# Selection from crystals that contain silver by shear modulus

To identify which of 11 crystals that contain silver has a shear modulus of 20 GPa, within 2 GPa, candidates are calculated singly with MACE-MPA-0+D3(BJ) in MACE 0.3.16. Values of volume per atom for all candidates are available from previous calculations:

```
candidate      structure  volume per atom (Å³)
Sc2AlAg3O6          C2/m                  12.9
LiCuAg6O4             C2                  14.1
Zn2Ag4Si2S5O3         P1                  17.5
ScAl2Ag3O6          C2/m                  12.1
AgIO4              I-42m                  16.4
LaTi2AgO6         P4/mmm                  11.8
ScAgPt3O8            R3m                  12.5
InAgTeS               C2                  28.5
NaSc2AgO4           C2/m                  12.2
LiAgS               Cmcm                  17.5
AgH             wurtzite                  10.9
```

As a guide, earlier data on crystals that contain silver show that the shear modulus is mostly lower for those whose volume per atom is larger.

The first candidate is LiAgS, with a calculated shear modulus of 13 GPa. Since the value falls short of the target, a crystal with a smaller volume per atom is chosen next. This is AgIO4, at 16.4 Å³, which gives 5 GPa. Contrary to expectation, AgIO4 gave a result further from the target, so the volume per atom is not the sole determinant. The search proceeds. With the result too low, the search turns to a smaller volume per atom. Sc2AlAg3O6, with 12.9 Å³, gives 55 GPa. A straight line through the last two results puts the target at a volume per atom of about 15.3 Å³. Of the remaining candidates, LiCuAg6O4 comes nearest (14.1 Å³) and gives 20 GPa. The search ends here, since this crystal meets the target within the tolerance.